# Solving for pressure: the density of Cu3Au (Cu3Au type)

Which pressure yields a density of 11.915 g/cm³ (within 0.050 g/cm³) for Cu3Au (Cu3Au type)? We answer with PBE calculations in SIESTA 5.4.2. Only 0, 4, 8, 12 and 16 GPa are available as settings for the runs.

A first run at 16 GPa returns 12.939 g/cm³. We know that pressure raises the density. With the current value too high, this points to 12 GPa, which yields 12.755 g/cm³.

The last step went the right way but not far enough, so we go on to 4 GPa. It gives 12.227 g/cm³. A linear estimate puts the target at about -0.7 GPa. The closest available setting is 0 GPa, which yields 11.894 g/cm³. That is close enough to the target 11.915 g/cm³, and the search ends. It takes four runs in total.

The following table collects the runs in the sequence in which they are carried out.

| pressure (GPa) | density (g/cm³) |
|---|---|
| 16 | 12.939 |
| 12 | 12.755 |
| 4 | 12.227 |
| 0 | 11.894 |